Using the unnamed code with PBE, runs at several values of the pressure are made until the lattice parameter a of MgHgH3F (Amm2) is within 0.004 Å of 3.068 Å. Runs are available only at the following settings: 0, 2, 4 and 8 GPa.

A first run at 0 GPa yields 3.119 Å. So far the result is too high. It is known that pressure usually shortens the lattice parameters, which points the search toward 4 GPa. That run gives 3.070 Å. The result lies within the tolerance, and the search is finished.